For FeNiB (Ima2), the question is at which strain along [010] under uniaxial stress the uniaxial stress reaches 3.75 GPa, within 0.70 GPa. Calculations with PBEsol in VASP 6.6.1 answer it one run at a time. Only the following settings can be computed: -2.4, -1.2, +1.2 and +2.4 %.

We begin at -2.4 %, which gives -8.00 GPa. It is known that more stretching needs more tensile stress. Because the result obtained so far is too low, the next run uses +1.2 %, and it yields 3.60 GPa. This result is within the tolerance, which brings the search to an end.